Crystals that contain germanium screened by volume per atom

The aim was to find which of 11 crystals that contain germanium had a volume per atom of 17.0 Å³, within 0.3 Å³. The volume per atom was calculated with PBE in GPAW 26.7.0, one candidate at a time.

The known values of mean atomic mass for the candidates were:

| candidate | structure | mean atomic mass (u) |
|---|---|---|
| Ni4Si3Ge | Pm | 49.0 |
| Si3GeSnC5 | C222_1 | 33.6 |
| MgZnGe2O4 | Cmmm | 37.4 |
| Mn3Ge | P6_3/mmc | 59.4 |
| Ge3As4 | P-43m | 73.9 |
| Ge6SeS5 | C2/m | 56.3 |
| ZnGeP2 | Pna2_1 | 50.0 |
| InRh2Ge3 | Fmm2 | 89.8 |
| TiCr2Ge6 | C222 | 65.3 |
| Co2Pt4Ge3 | Amm2 | 124.0 |
| GePbB2O6 | R-3 | 39.7 |

In earlier results for crystals that contain germanium, those with a higher mean atomic mass had mostly shown a larger volume per atom. The candidates were selected on this basis.

1. Calculation began with MgZnGe2O4, whose volume per atom came out at 12.0 Å³.
2. A result that low called for a higher mean atomic mass. The next candidate, TiCr2Ge6, with a mean atomic mass of 65.3 u, gave 14.9 Å³.
3. The linear estimate from the last two results pointed to a mean atomic mass of about 85.5 u, and InRh2Ge3, whose mean atomic mass was 89.8 u, came closest of the remaining crystals. It gave 17.2 Å³.

This crystal met the tolerance, and the search stopped after three runs.